Screening crystals of three elements for a target Young's modulus

Which of 11 crystals of three elements has a Young's modulus of 216.1 GPa, within 10.0 GPa? The Young's modulus is calculated with PBE in CP2K 2026.2, one candidate at a time. The candidates and their mean nearest-neighbour distances, as obtained in earlier calculations:

| candidate | mean nearest-neighbour distance (Å) |
|---|---|
| Ca2PbBr6 (P-3m1) | 3.10 |
| AlOs2Mo (Heusler) | 2.66 |
| Rb2PtSi2 (P-3m1) | 2.73 |
| LaIn2N3 (P-3m1) | 2.45 |
| ZrGeO3 (cubic perovskite) | 2.24 |
| Si4GeC (P3m1) | 2.19 |
| Ca2PbH6 (P-3m1) | 2.37 |
| Al4PN3 (P-43m) | 2.00 |
| ZrTaSi2 (Pmmm) | 2.67 |
| Al4CuPt (P4/mmm) | 2.55 |
| GeSiC2 (P-4m2) | 1.93 |

The mean nearest-neighbour distance serves as a guide here, since earlier results for crystals of three elements show that a larger mean nearest-neighbour distance mostly comes with a lower Young's modulus.

Starting with ZrGeO3, the Young's modulus comes out at 178.2 GPa. The result is below the target. We move to a smaller mean nearest-neighbour distance and take Si4GeC (2.19 Å), which gives 165.6 GPa. The result for Si4GeC moved away from the target, against the rule of thumb, so the mean nearest-neighbour distance is not all that matters. Since that is too low, Al4PN3, with a smaller mean nearest-neighbour distance of 2.00 Å, is next. Result: 214.6 GPa. This is the crystal that was looked for. Total: three runs.